Target minimum direct gap in crystals of space group P2/c

The task is to identify which of 9 crystals of space group P2/c has a minimum direct gap within 0.08 eV of 3.86 eV, calculating the minimum direct gap with rev-vdW-DF2 in VASP for one candidate at a time.

The table below lists the formation energy of every candidate, taken from earlier calculations.

```
candidate  formation energy (eV/atom)
Hg2SO4                          −1.04
Mg2SO4                          −1.67
Cu2SO4                          −0.89
ZrCl4                           −1.98
HfCl4                           −2.00
ZrBr4                           −1.68
ZrI4                            −1.28
Zn2SO4                          −1.29
Cd2SO4                          −1.27
```

Earlier results for crystals of space group P2/c show that those with a higher formation energy mostly have a smaller minimum direct gap. This guides the choice of candidates.

1. For Cu2SO4, the first candidate, the minimum direct gap comes out at 1.02 eV.
2. Too low. Next is HfCl4, whose formation energy is lower at −2.00 eV/atom. Result: 3.87 eV.

This crystal fits the requirement within the tolerance, which completes the search after two runs.